We look for the share of Ga replaced by In that brings the mean nearest-neighbour distance of Ga2O3 (R-3c) to 1.94 Å, to within 0.01 Å, with MACE-MPA-0+D3(BJ) calculations run in MACE. Runs can be done only at 0, 25, 50, 75 and 100 %.

We start at 50 % and obtain 1.99 Å. Since one run cannot tell which way lowers the value, the next run is at 75 %, giving 2.06 Å. The linear estimate from the last two runs is about 32 %, so the next run is at 25 %, the closest available setting: 1.96 Å. The change helped but was not enough. At 0 %, further along, the result is 1.94 Å. That meets the target 1.94 Å within the tolerance. Search complete after four runs.